I want the pressure at which the lattice parameter a of TiSi2O6 (C222) reaches 5.0313 Å, within 0.0040 Å. I calculate it with rigid-ion Morse in LAMMPS. Only 0, 2, 4 and 6 GPa can be computed, so I stay with those.

At 0 GPa the result is 5.1105 Å. I need to correct a value that is too high. Given that pressure usually shortens the lattice parameters, the setting to try is 2 GPa. It yields 5.0817 Å. From a straight line through the last two runs: about 5.5 GPa. Next run at 6 GPa, the closest I can use. Result: 5.0286 Å. This result is within the tolerance, so no further runs are needed.